The biaxial strain in the (100) plane is varied until the calculated mean nearest-neighbour distance of W2MoSi6 (C222) comes within 0.005 Å of 2.548 Å. All runs use PET-OMat-S in UPET. Calculations can be carried out only at the following settings: -2.4, -1.2, 0, +1.2 and +2.4 %.

The initial run is made at 0 % and gives 2.568 Å. At this stage the result was too high. It is known that stretching a crystal usually moves its atoms apart. Accordingly, the search moved to -2.4 %, where the calculated value was 2.521 Å. Drawing a straight line through the two latest results gives about -1.0 % for the target. The run is made at -1.2 %, the nearest available setting, and yields 2.545 Å. As this is within the tolerance of the target value, no further runs were made. The search required three runs.

The following table gives all runs in order of execution.

```json
[
  {"strain (%)": 0, "mean nearest-neighbour distance (Å)": 2.568},
  {"strain (%)": -2.4, "mean nearest-neighbour distance (Å)": 2.521},
  {"strain (%)": -1.2, "mean nearest-neighbour distance (Å)": 2.545}
]
```